**Using the pressure to reach a given maximum atomic spin moment for MnTe (NiAs type)**

We look for the pressure that brings the maximum atomic spin moment of MnTe (NiAs type) to 4.24 μB, with a tolerance of 0.01 μB, using HSEsol calculations in VASP. The crystal structures had been relaxed with PBEsol before these calculations were carried out. Calculations are possible at 0, 2, 4 and 6 GPa, but not at any setting in between.

The first run, at 6 GPa, gives 4.10 μB. At the extreme setting the value is too low. With no setting further out to try, the search has to continue on the opposite side, and 4 GPa is the next candidate. Its result is 4.17 μB. A straight line through the last two runs reaches the target at about 2.0 GPa. The nearest available setting is 2 GPa, which gives 4.24 μB. The target of 4.24 μB is met within the tolerance, and the search ends here.